Protocol: the pressure needed for a target volume per atom of Cu2Ag3AuSn2 (Amm2)

The question is at which pressure the volume per atom of Cu2Ag3AuSn2 (Amm2) reaches 16.4 Å³, within 0.1 Å³. I answer it with MACE-MPA-0 calculations in MACE. The protocol allows runs at 0, 5, 10, 15 and 20 GPa and at no other settings.

The first run, at 5 GPa, gives 17.0 Å³. The result so far is too high. Since pressure lowers the volume per atom, I move to 10 GPa, which gives 16.3 Å³. That meets the target of 16.4 Å³ within the tolerance, and the search ends after two runs.